## Tuning the mean nearest-neighbour distance of Si3Ge (R3m) through the biaxial strain in the (0001) plane

Calculations with PBEsol in GPAW locate the biaxial strain in the (0001) plane at which the mean nearest-neighbour distance of Si3Ge (R3m) comes to 2.357 Å, accepting a deviation of 0.002 Å. We compute this quantity only at -2.4, -1.2, 0, +1.2 and +2.4 %.

Starting at 0 %, we obtain a value of 2.366 Å. The value so far is too high. Since stretching a crystal usually moves its atoms apart, the next run uses -1.2 %, which gives 2.356 Å. The result meets the tolerance, and no further runs are needed. By interpolation between the runs, the exact target of 2.357 Å corresponds to about -1.08 %.